The question for this entry: at which strain along [11-20] under uniaxial stress does the minimum direct gap of YScIn2N4 (R-3m) reach 1.86 eV, within 0.01 eV? We answer it with PBEsol calculations in the unnamed plane-wave code. Only -4.5, -3, -1.5 and 0 % are available as settings for a run.

We start at 0 % and get 1.93 eV.

With the first run at an end of the range and its value too high, there is just one side left to search. Next in line is -3 %, giving 1.85 eV. That meets the target of 1.86 eV within the tolerance, so no further runs are needed.